Searching crystals of space group R3 for a wanted minimum direct gap

Using PBEsol in VASP 6.6.1, we calculate the minimum direct gap of 10 crystals of space group R3 one by one until we find a minimum direct gap of 1.26 eV within 0.09 eV.

From earlier calculations we have the following values of volume per atom for the candidates.

```
candidate     volume per atom (Å³)
Cd2SiSnO6                    11.68
PbSb2O6                      14.73
MgZnSi2O6                     8.94
K6NbVSe8                     30.87
Sc2Ga3In3O12                 11.29
SnSb2O6                      15.05
LiTa2AuO6                    11.43
HfAl2SnO6                    10.59
GeSb2O6                      13.47
Li2ZnCdF6                    11.11
```

For crystals of space group R3, earlier results suggest a simple rule: a larger volume per atom usually means a smaller minimum direct gap. We let this rule steer the search.

We start with Sc2Ga3In3O12 and obtain 2.52 eV.

That is too high, so the next candidate has a larger volume per atom: SnSb2O6, with 15.05 Å³. It gives 1.95 eV.

The value exceeds the target. Next is K6NbVSe8, with a larger volume per atom, namely 30.87 Å³. The calculation gives 1.28 eV.

This is the crystal that meets the target of 1.26 eV, so the search is complete.